**Biaxial strain in the (001) plane needed for a chosen strain normal to the plane in Ba2TaFeO6 (P4/mmm)**

Which biaxial strain in the (001) plane brings the strain normal to the plane of Ba2TaFeO6 (P4/mmm) to -1.38 %? We accept results within 0.10 %. Each run is done with UPET at the PET-OMat-S level. The list of possible settings is fixed: -1.6, -0.8, +0.8 and +1.6 %. Runs at other settings are not possible.

We start at -0.8 %. The result is 0.74 %.

So far the result is too high. From physics, a crystal that is stretched in a plane usually gets thinner across it. The next setting is chosen on the side this points to. +1.6 % gives -1.36 %. This value is close enough to the target of -1.38 %. The search took two runs.